The aim is to find, among 12 films that contain gallium, a crystal whose band gap is 3.3 eV to within 0.1 eV. The band gap was computed with PBEsol in VASP, one candidate at a time.

Earlier calculations give the mean nearest-neighbour distance of every candidate. These values are collected in the table below.

```
candidate          crystal structure                    film  mean nearest-neighbour distance (Å)
Ga2InSb2As(100)                I-4m2                   8.3 Å                                2.774
AlGa4As3P2(11-20)                R3m                   3.9 Å                                2.339
GaN(110)                   rock salt                   7.5 Å                                2.035
LiGaO2(001)                 P4_12_12                   6.4 Å                                1.821
Ga3AlN4(11-20)                  P3m1                   6.3 Å                                1.858
GaAlN2(11-20)                      –  8 Å, Al at the surface                                1.861
Al4GaP5(11-20)                   R3m                   5.8 Å                                2.340
Ga3SbAsP(010)                     Cm                   8.1 Å                                2.405
Al2Ga3Sb4P(100)                 Imm2                   8.5 Å                                2.559
GaSiO3(11-20)                  P-31m                   7.0 Å                                1.754
Ga5As3P2(010)                     Cm                   5.9 Å                                2.383
GaInTe2(11-20)                  R-3m                   4.3 Å                                2.854
```

For films that contain gallium, earlier results indicate that the band gap is mostly smaller where the mean nearest-neighbour distance is larger. The choice of candidates follows this trend.

1. The first candidate is Ga3AlN4(11-20), whose band gap comes out as 2.0 eV.
2. The result falls short of the target, which points to a crystal with a smaller mean nearest-neighbour distance. For GaSiO3(11-20), with 1.754 Å, the value is 3.2 eV.

This crystal is the one we were looking for, and the search ends here.